This search covers 9 crystals of space group I4/mmm that contain selenium. We seek a maximum zone-centre phonon frequency without LO shift of 108.05 cm⁻¹ within 10.00 cm⁻¹. Each candidate is calculated in turn with r2SCAN in VASP. The table lists the mean atomic mass of each candidate, which is already known.

```
candidate  mean atomic mass (u)
K6SeS2                     42.0
Pb3Te2Se                  159.3
Ag2Se                      98.2
Bi2SeO2                   105.8
As2SeO2                    52.2
Sb2SeO2                    70.9
Sn3Te2Se                  115.1
BaAg2Se2                  102.2
P2SeO2                     34.6
```

For crystals of space group I4/mmm that contain selenium, mean atomic mass and maximum zone-centre phonon frequency without LO shift mostly move in opposite directions in earlier results. A higher mean atomic mass therefore suggests a lower maximum zone-centre phonon frequency without LO shift.

A first calculation, for P2SeO2, gives 477.77 cm⁻¹.

Since the value is too high, we try Bi2SeO2. Its mean atomic mass of 105.8 u is higher. The result is 434.83 cm⁻¹.

Too high, so a crystal with a higher mean atomic mass is tried: Pb3Te2Se, at 159.3 u, which gives 109.70 cm⁻¹.

The result is close enough to 108.05 cm⁻¹, so this is the crystal looked for.